At which pressure does the volume per atom of GaBP2 (P3m1) reach 15.50 Å³, within 0.04 Å³? We answer this with WC calculations in Quantum ESPRESSO. The choice is limited to 0, 1.5, 3 and 6 GPa. A run at a setting in between is not possible.

We start at 0 GPa. The result is 15.67 Å³. With the value too high, and knowing that pressure lowers the volume per atom, we choose 1.5 GPa. This run gives 15.47 Å³. This meets the target. The search is over after two runs.